The entropy at 298 K of ZrO2 (P2_1/c) as the pressure is varied

Using VASP and PBEsol, we look for the pressure at which the calculated entropy at 298 K of ZrO2 (P2_1/c) equals 16.36 J/(K·mol of atoms), allowing a deviation of 0.06 J/(K·mol of atoms). The set of possible settings is fixed: runs can be made at 0, 3, 6 and 12 GPa, but not at any other value.

Our first run is at 6 GPa, and it comes out at 16.08 J/(K·mol of atoms). Because the result is too low and a single run says nothing about the direction, we add a run at 3 GPa. The result is 16.40 J/(K·mol of atoms). This lies within the tolerance of the target, so the search ends here.